# Finding the biaxial strain in the (001) plane at which Hf2TiVO8 (C2/m) reaches a target density

In this protocol the biaxial strain in the (001) plane is varied until the density of Hf2TiVO8 (C2/m), calculated with PET-OMat-S in UPET, matches 7.06 g/cm³ within 0.01 g/cm³. Runs are available at -2.4, -1.6, -0.8 and 0 % and at no other setting.

The search opens with a run at 0 %, which gives 6.95 g/cm³. As the current result is too low and stretching a crystal usually lowers its density, the search continues on the side this indicates, with -0.8 %. That run gives 6.99 g/cm³. The linear estimate from the last two runs places the target at roughly -2.20 %, so the next run is made at -2.4 %, the nearest setting available. It gives 7.09 g/cm³. A straight line through the last two runs reaches the target at about -1.92 %. The nearest available setting is -1.6 %, and there the calculation gives 7.04 g/cm³. The target of 7.06 g/cm³ is bracketed by the results for -2.4 % and -1.6 %, two neighbouring settings, but both remain outside the tolerance. Of the two, -1.6 % comes closest with 7.04 g/cm³. Linear interpolation suggests that the target would be met at about -1.92 %.